Calculations with rev-vdW-DF2, run in CP2K, were set up to find the biaxial strain in the (110) plane at which the mean nearest-neighbour distance of Ca4P2O (I4/mmm) reached 2.565 Å, give or take 0.002 Å. Only a fixed set of settings was available for the simulations: 0, +0.75, +1.5 and +2.25 %.

The first run, at 0 %, gave 2.526 Å. With the current value too low, the search drew on a basic fact: stretching a crystal usually moves its atoms apart. Following it, the next run was made at +0.75 % and gave 2.539 Å. According to a linear estimate from the last two points, the target lay at about +2.25 %. The run at +2.25 %, the nearest setting, gave 2.566 Å. That settled it. The result lay within the tolerance, and three runs had been enough.

The following table gathers the runs described so far, from first to last.

```
strain (%)  mean nearest-neighbour distance (Å)
0                                         2.526
0.75                                      2.539
2.25                                      2.566
```